So, for WMo (Cmme): which biaxial strain in the (010) plane brings its maximum zone-centre phonon frequency without LO shift to 248.1 cm⁻¹, to within 2.0 cm⁻¹? We'll work it out with PBE, using the unnamed code. We can only run it at -2, -1, 0, +1 and +2 %, so those are the settings to pick from.

Our first run is at -1 %, and it comes out at 255.0 cm⁻¹.
The value is above the target, but one run doesn't tell us which way to move. At -2 % we get 263.1 cm⁻¹.
A straight line through the last two runs hits the target at about -0.1 %. The nearest setting we can use is 0 %, which gives 247.1 cm⁻¹.
So we're within the tolerance, and that ends the search.